The aim is to find the biaxial strain in the (0001) plane at which the volume per atom of MgSiO3 (R-3) reaches 9.066 Å³, within 0.030 Å³. This is determined with PBE calculations in GPAW. Runs are available at -3, -2, -1 and 0 % and at no intermediate or further settings.

At -2 %, the first calculation gives 8.836 Å³. It is known that stretching a crystal usually gives it more volume. With the current value too low, this points to -1 % as the next setting. The run gave 8.977 Å³. From the last two runs, a linear estimate gives roughly -0.4 %. The next run is therefore at 0 %, the nearest possible setting, and gives 9.120 Å³. No available setting meets the target. The neighbouring settings -1 % and 0 % give results on either side of 9.066 Å³, both outside the tolerance. 0 % comes closest with 9.120 Å³, and linear interpolation places the target at about -0.4 %.